## A search over the biaxial strain in the (001) plane for a given strain normal to the plane of ZrRu (CsCl type)

The exercise asked at which biaxial strain in the (001) plane the strain normal to the plane of ZrRu (CsCl type) reached -1.1 %, within 0.2 %. Calculations with WC in SIESTA 5.4.2 were used to answer it. Runs could be carried out only at -3, -1.5, +1.5 and +3 %, so the search was restricted to these settings.

The first run, at +3 %, gave -1.9 %. Given a value that was too low, and given that a crystal that is stretched in a plane usually gets thinner across it, the search moved to -1.5 %. The calculation returned 1.2 %. Drawing a straight line through the last two results, we estimated the target at about +1.8 %. We ran at +1.5 %, the nearest available setting, and obtained -1.0 %. This fell within the tolerance, so the search was complete after three runs.